The task is to identify, among 12 crystals with the zinc-blende structure, a crystal whose volume per atom equals 21.355 Å³ within 0.700 Å³. Calculations are performed with LDA in SIESTA 5.4.2 for one candidate at a time.

The candidates are listed below together with their mean atomic mass, which is known beforehand.

| candidate | mean atomic mass (u) |
|---|---|
| SiSn | 73 |
| PbS | 120 |
| GaBi | 139 |
| InN | 64 |
| GaSe | 74 |
| InSi | 71 |
| CuI | 95 |
| NbC | 52 |
| GaP | 50 |
| WN | 99 |
| NiSi | 43 |
| TaGe | 127 |

Earlier results for crystals with the zinc-blende structure show that those with a higher mean atomic mass mostly also have a larger volume per atom, and this guides the choice of the next candidate. The search starts with PbS, whose volume per atom is calculated to be 34.431 Å³. To bring the value down toward the target, a crystal with a lower mean atomic mass is chosen next: InN, at 64 u, which gives 15.357 Å³. The straight line through the last two results hits the target near 82 u in mean atomic mass. Of the crystals left, GaSe is nearest, with 74 u. It comes out at 28.046 Å³. From the last two results on a straight line, the target lies at about 69 u in mean atomic mass. The run on InSi (71 u) gives 26.762 Å³. The search ends here without a match. Judging from the results so far and the rule that guided the selection, the sought crystal should have a mean atomic mass between 64 u and 71 u, yet none of the untried candidates falls within that interval. The closest result was that of InSi, with 26.762 Å³.